Adjusting biaxial strain in the (001) plane to reach a set mean nearest-neighbour distance in Cs2TeCl6 (Fm-3m)

The aim was to find the biaxial strain in the (001) plane at which the mean nearest-neighbour distance of Cs2TeCl6 (Fm-3m) reached 2.7961 Å, within 0.0005 Å. Calculations with PET-MAD-S 1.6+D3(BJ) in UPET were used to answer this. The workflow allowed runs at -1, 0, +1 and +2 % and at no other settings.

The search began at +2 %, which gave 2.8064 Å. Because stretching a crystal usually moves its atoms apart, a result that was too high indicated which side to search next. The workflow ran +1 % and obtained 2.8058 Å.

The change was in the right direction but too small. A run further on, at -1 %, gave 2.7961 Å. With the result within the tolerance around the target of 2.7961 Å, the search was complete after three runs.